# The strain along [11-20] under uniaxial stress that gives ZrHfN2 (P-3m1) a chosen density

The search varies the strain along [11-20] under uniaxial stress until the density of ZrHfN2 (P-3m1) matches 10.414 g/cm³ within 0.008 g/cm³, using MACE-MPA-0 in MACE. Runs are possible at -1.5, -0.75, 0, +0.75 and +1.5 % only.

At +0.75 %, the first calculation gives 10.284 g/cm³. So far the result is too low, and stretching a crystal usually lowers its density. The next run therefore uses −0.75 % and yields 10.370 g/cm³. The last two runs, joined by a straight line, point to about −1.52 %. The search takes −1.5 %, the nearest available, and obtains 10.412 g/cm³. This lies within the tolerance, so the search stops here.